# Screening crystals that contain oxygen for a target volume per atom

Which of 13 crystals that contain oxygen has a volume per atom of 11.42 Å³, within 0.10 Å³? The candidates are calculated one by one with LDA in GPAW.

The mean atomic mass of each candidate is already known and is listed below.

\begin{tabular}{lr}
\hline
candidate & mean atomic mass (u) \\
\hline
Pb2SO (R-3m) & 115.6 \\
LuBO3 (R-3c) & 46.8 \\
HfTiPb2O6 (I4/m) & 73.7 \\
AlGaIn2O6 (P-6m2) & 42.2 \\
Sr2NbAlO6 (Fm-3m) & 39.1 \\
Li2NbSbO6 (R-3) & 32.5 \\
BaSrHfTiO6 (F-43m) & 54.7 \\
LuGaO3 (P6\_3/mmc) & 58.5 \\
ZnCdO2 (R3m) & 52.4 \\
Cu4O3 (I4\_1/amd) & 43.2 \\
ZnBe2CdO4 (Pm) & 32.5 \\
AlCu3Rh2O6 (C2/m) & 43.3 \\
HfGeO3 (R3m) & 59.8 \\
\hline
\end{tabular}

Within crystals that contain oxygen, earlier results show a larger volume per atom mostly accompanying a higher mean atomic mass, which guides the selection.

Starting with HfGeO3, the calculation gives a volume per atom of 13.53 Å³. The result lies above the target. Moving to a lower mean atomic mass, the next candidate is Cu4O3, at 43.2 u, and it gives 11.39 Å³. This crystal is the one looked for, and no further candidates need to be examined.